CdI2 (single layer): the biaxial strain in its plane at which a target ionisation energy is reached

It is to be determined at which biaxial strain in its plane an ionisation energy of 6.621 eV ± 0.010 eV is obtained for CdI2 (single layer). r2SCAN calculations are run in GPAW 26.7.0 for this. The runs are restricted to -2, -1, 0, +1 and +2 %.

A starting run at +2 % yields 6.827 eV.

Too high a value was returned by the first run, made at an extreme setting. This left settings on a single side, of which 0 % was taken next. It gave 6.695 eV.

The linear estimate from the last two runs is about -1.1 %. At -1 %, the closest setting available, 6.621 eV is obtained.

The target of 6.621 eV is reached within the tolerance. No further settings were tried.